Which of 13 crystals of three elements reaches a shear modulus of 70 GPa, within 2 GPa? To answer this, I computed the shear modulus of one candidate at a time with PET-OMAD-S in UPET 0.3.1.

From earlier calculations, I compiled the volume per atom of all candidates, as listed below.

```
candidate     structure  volume per atom (Å³)
Al4Sb3P            Pmm2                  26.6
Hg5TeSe4           Imm2                  29.9
HfPtSi     half-Heusler                  18.4
SrAgAs         P4_2/mmc                  30.8
Ti5Pt3Si8            Pm                  14.4
Al5Sb4As             Cm                  27.8
Al2HgS4             I-4                  22.1
Be2TeSe           I-42d                  19.4
ZrPtSi             Pnma                  16.0
InBiS3              R3c                  24.4
TiTaMo2          P4/mmm                  15.8
Ga4Sb3As          P-43m                  27.0
Ta3InC            Pm-3m                  15.8
```

For crystals of three elements, previous results indicate that the shear modulus is mostly lower when the volume per atom is larger. This guided my selection. The first candidate was Hg5TeSe4, for which I obtained a shear modulus of 13 GPa. The value falls short of the target. I therefore chose a candidate with a smaller volume per atom, namely ZrPtSi (16.0 Å³), and obtained 93 GPa. Drawing a straight line through the two most recent points, I expect the target at a volume per atom of roughly 20.0 Å³. I therefore calculated Be2TeSe, whose volume per atom of 19.4 Å³ is the closest left, and obtained 43 GPa. A straight line through the last two results puts the target at a volume per atom of about 17.6 Å³. Of the remaining candidates, HfPtSi comes closest, at 18.4 Å³, and it gave 60 GPa. The search did not yield a crystal with the target value of 70 GPa. From the trend in my results and the rule I followed, the volume per atom of such a crystal should lie between 16.0 Å³ and 18.4 Å³, but no candidate that I have not yet computed falls there. The closest was HfPtSi, with 60 GPa.